Selection from films with (110) faces for a given surface energy

10 films with (110) faces are candidates. Target surface energy: 0.64 J/m², within 0.03 J/m². Each is calculated in turn with PET-MAD-S 1.6 in UPET. The table gives the mean nearest-neighbour distance of each candidate, taken from earlier calculations.

| candidate | crystal structure | film | mean nearest-neighbour distance (Å) |
|---|---|---|---|
| CsRbPt3S4(110) | Fmm2 | 8.3 Å | 2.5507 |
| LiGaAu(110) | half-Heusler | 6.4 Å | 2.5356 |
| Li2CuGe(110) | F-43m | 6.4 Å | 2.4473 |
| NaBr(110) | rock salt | 10.6 Å | 2.9017 |
| Li2ZnGe(110) | F-43m | 4.3 Å | 2.5269 |
| AlP(110) | zinc blende | 15.6 Å | 2.3492 |
| ScGa(110) | CsCl type | 14.2 Å | 2.8892 |
| Cs2SnCl6(110) | Fm-3m | 11.0 Å | 2.7069 |
| TiNbCN(110) | P4/mmm | 8.7 Å | 2.1021 |
| CdGeAs2(110) | I-42d | 8.6 Å | 2.4616 |

Among films with (110) faces, a larger mean nearest-neighbour distance has mostly gone with a lower surface energy in earlier results. The choice follows this. First candidate: AlP(110), surface energy 0.98 J/m². To bring the result down, LiGaAu(110) was tried, having a larger mean nearest-neighbour distance of 2.5356 Å. It gives 0.63 J/m². This is the crystal sought, found after two runs.